At which share of Li replaced by Ag does the volume per atom of LiF (rock salt) come to 8.1 Å³, within 0.4 Å³? Calculations with r2SCAN, run in VASP, are used to settle this. The available settings are 0, 25, 50 and 100 %, and runs at any other setting are not possible.

The initial run is made at 50 % and returns 13.0 Å³. Because the result is too high and one run cannot tell which way to go, 25 % is tried as a second setting, giving 11.3 Å³. Since the last change helped but fell short, the setting is pushed further to 0 %. The result there is 7.9 Å³. Since the result falls inside the tolerance, the search is complete after three runs. If the results are interpolated, exactly 8.1 Å³ corresponds to a setting of about 1.5 %.